Using PBEsol in VASP 6.6.1, we searched for the biaxial strain in the (111) plane giving a volume per atom of 12.21 Å³ for BaSrRu2O6 (Fm-3m), to within 0.01 Å³. The available runs covered -1.5, -1, -0.5 and 0 % and no other settings.

We started at −1 %, which gave 12.14 Å³. Because stretching a crystal usually gives it more volume, and the value so far was too low, we moved to −0.5 %. It gave 12.21 Å³. This was within the tolerance, and the search ended after two runs.